Finding a suitable band gap among crystals that contain arsenic

We ask which of 13 crystals that contain arsenic has a band gap of 1.49 eV, within 0.08 eV. The band gap is calculated with PBE+D3 in SIESTA 5.4.2, one candidate at a time. The structures used here had previously been relaxed with PBE. We start from the mean atomic mass of the candidates, which is known and listed here.

\begin{tabular}{lr}
\hline
candidate & mean atomic mass (u) \\
\hline
Ca2As (I4/mmm) & 51.7 \\
K2CuAs (Cmcm) & 54.2 \\
Ga3In4As7 (R3m) & 85.2 \\
Al2In3SbAs4 (R3m) & 82.0 \\
In10SbAsP8 (Pm) & 79.6 \\
Al10SbAsP8 (Pm) & 35.7 \\
AlInAs2 (R3m) & 72.9 \\
Mg2As2O7 (C2/m) & 28.2 \\
Al5Sb2As3 (C2) & 60.3 \\
Ga10SbAsP8 (Pm) & 57.1 \\
Na2LiGaAs2 (Cmce) & 45.4 \\
In5Sb2As3 (C2) & 104.2 \\
Sb2AsPO10 (C2) & 36.4 \\
\hline
\end{tabular}

Among crystals that contain arsenic, a higher mean atomic mass has mostly gone together with a smaller band gap in earlier results, and the search makes use of this.

The search starts with In10SbAsP8, whose band gap is found to be 0.00 eV. This is too low, so a crystal with a lower mean atomic mass is chosen next: Na2LiGaAs2, with a mean atomic mass of 45.4 u. It gives 0.67 eV. Since the value is too low, we move to a crystal with a lower mean atomic mass, namely Mg2As2O7 at 28.2 u. Its result is 3.09 eV. A linear estimate from the last two results suggests a mean atomic mass near 39.6 u. The closest remaining candidate is Sb2AsPO10, with 36.4 u, which yields 2.01 eV. The search can be summarised briefly. Its guiding rule and the values found so far indicate a mean atomic mass between 36.4 u and 45.4 u for the wanted crystal. No candidate left to try has a value in that window, and so the search concludes without a result. Across the four runs, the value nearest the mark was 2.01 eV, obtained for Sb2AsPO10.